Using PBEsol in VASP 6.6.1, we calculate the maximum zone-centre phonon frequency without LO shift of 14 crystals that contain cadmium one by one until one comes within 10.00 cm⁻¹ of 558.39 cm⁻¹.

The table below lists the volume per atom for each candidate, as found in earlier calculations.

| candidate | volume per atom (Å³) |
|---|---|
| CdCo3O4 (Pm-3m) | 10.299 |
| Zn3CdTe3Se (Pmm2) | 27.967 |
| Cd3Hg3Se5S (P3m1) | 28.058 |
| Cd2BrCl3 (P-6m2) | 30.097 |
| SrCdF4 (P4/mmm) | 14.499 |
| ZnAl3GaCdO8 (R3m) | 10.275 |
| MgZn2CdSe4 (Cm) | 24.768 |
| CdPb3Te3Se (Pmmm) | 30.518 |
| Zn2Cd2SeS3 (P3m1) | 22.692 |
| MgZnCd2O4 (Pm) | 13.778 |
| Mg2Cd2HgTe5 (R3m) | 33.972 |
| MgZn3CdS5 (R3m) | 20.944 |
| Cd3HgS4 (P3m1) | 24.998 |
| Cd5TeSe4 (I-4m2) | 29.378 |

To choose among the candidates, we lean on earlier results for crystals that contain cadmium. In those, a larger volume per atom mostly came with a lower maximum zone-centre phonon frequency without LO shift. The first candidate is Cd5TeSe4, and its maximum zone-centre phonon frequency without LO shift comes out as 191.24 cm⁻¹. Too low, so the next candidate should have a smaller volume per atom. We take SrCdF4 (14.499 Å³) and get 376.92 cm⁻¹. The result is below the target, so we move to a smaller volume per atom and try ZnAl3GaCdO8, at 10.275 Å³. It gives 793.44 cm⁻¹. A linear estimate from the last two results points to a volume per atom of roughly 12.659 Å³. The closest remaining candidate is MgZnCd2O4, at 13.778 Å³, which gives 552.41 cm⁻¹. This is close enough to the target of 558.39 cm⁻¹, so the search ends with this crystal after four runs.